Runs with PBEsol in VASP determine at which pressure the minimum optical phonon frequency of Ga2SbN (P3m1) comes to 31.78 cm⁻¹, within 0.80 cm⁻¹. Calculations are available only at 0, 5, 10 and 15 GPa.

We start at 0 GPa and obtain 46.87 cm⁻¹. With the value of the first run too high at the extreme setting, the search can proceed in one direction only. It continues with 5 GPa, giving 38.27 cm⁻¹. A straight line through the two latest results meets the target near 8.8 GPa, so 10 GPa is run next. It gives 35.16 cm⁻¹. A linear estimate from the last two runs gives about 15.4 GPa. The closest setting available is 15 GPa, which yields 31.70 cm⁻¹. This satisfies the target within tolerance, and the search ends.